The band gap of 9 crystals of space group C2/m is computed candidate by candidate at the LDA level in SIESTA 5.4.2 until a value of 2.060 eV within 0.100 eV is obtained. The geometries used here were obtained from an earlier relaxation with r2SCAN. The mean atomic mass of each candidate, known beforehand, is listed below.

```
candidate	mean atomic mass (u)
Mg2TaN3	45
ZrHfTi2N4	53
Ga2O3	37
ZrTi2TaN4	53
YSc2In2N5	48
Ni3Sn4	93
Mg3Zn2O5	28
MoAs2	82
Y2Si2O7	31
```

Candidates are selected on the basis that, for crystals of space group C2/m, earlier results mostly link a higher mean atomic mass with a smaller band gap.

The first candidate, MoAs2, yields a band gap of 0.000 eV. A lower mean atomic mass is sought next because the value is too low, and ZrHfTi2N4, with a mean atomic mass of 53 u, gives 0.000 eV. As the result is too low, Mg3Zn2O5 is calculated next, its mean atomic mass of 28 u being lower. It yields 2.869 eV. A linear estimate from the last two results puts the target near a mean atomic mass of 35 u. The nearest remaining candidate, Ga2O3, with 37 u, yields 2.101 eV. This result is within the tolerance, so this crystal was identified as the one sought.